Our aim was to find a candidate among 8 crystals of three elements with an effective hole mass within 0.1 mₑ of 1.0 mₑ. The calculations were done one crystal at a time in Quantum ESPRESSO with PBEsol.

From earlier calculations we already know the minimum direct gap for every candidate. These values are shown here:

\begin{tabular}{lrr}
\hline
candidate & structure & minimum direct gap (eV) \\
\hline
MgCd4Te5 & I-4m2 & 0.9 \\
HfSi4C5 & R3m & 1.1 \\
ZrSO & P2\_13 & 3.0 \\
LaY3O6 & Cm & 4.2 \\
PbZrO3 & Amm2 & 2.9 \\
Al2GaP3 & I-4m2 & 1.7 \\
NbInC2 & P6\_3mc & 1.3 \\
Mg2ZnO3 & P-3m1 & 3.2 \\
\hline
\end{tabular}

Our choice was guided by earlier results for crystals of three elements, where those with a larger minimum direct gap mostly also have a larger effective hole mass. For ZrSO, our first candidate, we get an effective hole mass of 0.6 mₑ. Since this is too low, the next candidate should have a larger minimum direct gap. We chose LaY3O6 (4.2 eV) and got 1.0 mₑ. This matches 1.0 mₑ within the tolerance, so the search is over.